**Finding the biaxial strain in the (11-20) plane for a target density in CoCuSbP (P3m1)**

At which biaxial strain in the (11-20) plane does the density of CoCuSbP (P3m1) come to 7.206 g/cm³? The answer is found by calculations with SevenNet-0 in SevenNet 0.13.0. A deviation of up to 0.008 g/cm³ is accepted. Calculations are restricted to the settings -1, 0, +1 and +2 %.

The search starts at 0 %. The result is 7.262 g/cm³.

The current value is too high. It is known that stretching a crystal usually lowers its density. The search therefore moves to +1 %, which gives 7.209 g/cm³. The target of 7.206 g/cm³ is reached within the tolerance. The search stops after two runs.